The share of Ga replaced by In at which the density of GaSb (zinc blende) equals 5.806 g/cm³, to within 0.004 g/cm³, is found by calculations in CP2K with LDA. Only the following settings are available for calculation: 0, 25, 50, 75 and 100 %.

The search begins at 50 %, where the value is 5.786 g/cm³.

Too low. To find the direction, a second run follows at 0 %, with the result 5.726 g/cm³.

A line through the last two points meets the target at about 67 %. The run at 75 %, the nearest setting, yields 5.808 g/cm³.

The tolerance is met, so no further run is needed.